# The shear modulus across crystals of two elements and the search for a match

Among 13 crystals of two elements, we look for one with a shear modulus of 34 GPa, within 6 GPa, calculating the shear modulus with PET-MAD-S 1.6 in UPET for one candidate at a time.

Earlier calculations give the mean nearest-neighbour distance for every candidate, as summarised in the following table.

| candidate | mean nearest-neighbour distance (Å) |
|---|---|
| AuPd (P4/mmm) | 2.82 |
| MoSi2 (P6_222) | 2.55 |
| Nb3Mo5 (C2/m) | 2.75 |
| WC (wurtzite) | 1.98 |
| RbI3 (I4/mmm) | 3.41 |
| Ge3C (C2/m) | 2.02 |
| LaCd (CsCl type) | 3.39 |
| InAg5 (R32) | 2.93 |
| NbB2 (P6/mmm) | 2.01 |
| V5Si (Cmmm) | 2.55 |
| W6C5 (C2/m) | 2.15 |
| BaBr2 (fluorite) | 3.34 |
| TiC (zinc blende) | 2.04 |

Among crystals of two elements, a larger mean nearest-neighbour distance has mostly gone together with a lower shear modulus in earlier results. This trend guides which candidate we try next.

First in line is BaBr2. Its shear modulus is 10 GPa.

To bring the result up, we pick a crystal with a smaller mean nearest-neighbour distance, namely AuPd (2.82 Å), and obtain 38 GPa.

This is close enough to 34 GPa to satisfy the tolerance, and we take this crystal as the result.